This search uses r2SCAN+rVV10 in VASP 6.6.1 to calculate the band gap of 11 crystals that contain hafnium, one at a time, until one comes to 0.49 eV within 0.09 eV. The structures used here had been relaxed beforehand with a different method, PBE+D3(BJ).

Here is the mean atomic mass of every candidate, which is known beforehand.

| candidate | structure | mean atomic mass (u) |
|---|---|---|
| ZrHfN2Cl2 | R3m | 61 |
| HfVS4 | P2/m | 60 |
| HfZnAl2O6 | P-3m1 | 39 |
| Hf2ReWSe8 | Pmm2 | 113 |
| ZrHf2Se6 | P-3m1 | 102 |
| HfTaPtSe6 | Cm | 114 |
| ZrHfSe4 | C2/m | 98 |
| HfSnO4 | P-3m1 | 60 |
| ZrHf4S10 | C2/m | 75 |
| ZrHfTe2Se2 | C2/m | 114 |
| Hf2SeS3 | P3m1 | 89 |

For crystals that contain hafnium, earlier data suggest the mean atomic mass and the band gap mostly move in opposite directions: a higher mean atomic mass usually means a smaller band gap. This steers the search.

First up is ZrHfTe2Se2, which gives 0.00 eV. That is too low, so a crystal with a lower mean atomic mass is next: ZrHf2Se6, whose mean atomic mass is 102 u. It gives 0.43 eV. With 0.43 eV, the crystal ZrHf2Se6 meets the target. That took two runs in total.